Target: a strain normal to the plane of 0.487 % for ZrS2 (R-3m), within 0.050 %. The setting varied is biaxial strain in the (0001) plane, and each run is carried out with r2SCAN+D3(BJ) in the unnamed code. No intermediate settings are available, as runs are limited to -1, -0.5, +0.5 and +1 %.

The first run, at +0.5 %, gives -0.262 %.

At this point the result is too low. It is known that a crystal that is stretched in a plane usually gets thinner across it, so the search moves to -0.5 %, obtaining 0.240 %.

A linear estimate from the last two results puts the target at roughly -0.99 %, so the next run is at -1 %. It gives 0.482 %.

As this falls within the tolerance, the search is complete after three runs.